Among 11 single layers that contain germanium, I searched for one whose in-plane Young's modulus is 47 N/m to within 4 N/m. Each candidate was calculated separately with PBE in CP2K 2026.2. The table below gives the mean nearest-neighbour distance of each candidate, taken from earlier calculations.

```
candidate  mean nearest-neighbour distance (Å)
GeSnC2                                    1.92
GeIBr                                     2.91
GeBi2Te4                                  3.07
Ge3SnC4                                   1.90
GeSb2Te4                                  3.01
GeI2                                      3.05
Ge2SeS                                    2.48
GeSn3C4                                   1.97
GeC                                       1.87
CdGeCl6                                   2.39
Ge                                        2.37
```

To choose among the candidates, I rely on earlier results for single layers that contain germanium, which show that those with a larger mean nearest-neighbour distance mostly have a lower in-plane Young's modulus.

My first calculation was for Ge2SeS. It gave 24 N/m.

Since the value falls short of the target, I took Ge, whose mean nearest-neighbour distance is smaller at 2.37 Å. The result was 48 N/m.

With this result inside the tolerance, I have found the crystal, after two runs.